## How the pressure sets the change in volume per atom of SrBiSbO6 (P312)

The question here is at which pressure the change in volume per atom of SrBiSbO6 (P312) comes to -5.4 %, to within 0.5 %. Calculations with PBEsol in VASP 6.6.1 are used to find it. Calculations can be run only at the settings 5, 10, 15 and 20 GPa.

Our starting point is 10 GPa. There the result is -9.7 %. The value is below the target. With only one run we cannot yet tell the direction, so we try 20 GPa next, which gives -16.0 %. If we draw a straight line through the last two results, it meets the target near 3.2 GPa. We therefore run at 5 GPa, the closest available setting, and obtain -5.5 %. This value is close enough to the target, so the search is finished.